At which biaxial strain in the (001) plane does the band gap of Ti2BrN2Cl (Pmm2) come to 0.528 eV, within 0.006 eV? Calculations with PBE+D3(BJ) in VASP give the answer. Keep in mind that runs exist for -1.5, -0.75, 0, +0.75 and +1.5 % only.

The search begins with a run at 0 %. The result is 0.584 eV. This value is too high. With only one run we cannot tell in which direction to move, so we try +1.5 % next and get 0.528 eV. With this result the target of 0.528 eV is met, and the search ends.